For AlGaIn2S6 (P-6m2), we look for the pressure that brings the mean nearest-neighbour distance to 2.4111 Å, allowing a tolerance of 0.0020 Å. Each run is a calculation with PBEsol in VASP 6.6.1. We should keep in mind that runs can only be made at the following settings: 0, 1, 2 and 4 GPa.

The first calculation is done at 1 GPa. It gives 2.4191 Å.

The value so far is too high. Since pressure usually brings the atoms closer together, the next setting should lie on the side this indicates, and so we take 4 GPa, which gives 2.3921 Å.

The straight line through the two most recent results crosses the target close to 1.9 GPa. So we run at 2 GPa, the nearest setting, and get 2.4098 Å.

With this the target of 2.4111 Å is reached within the tolerance, and the search ends after three runs.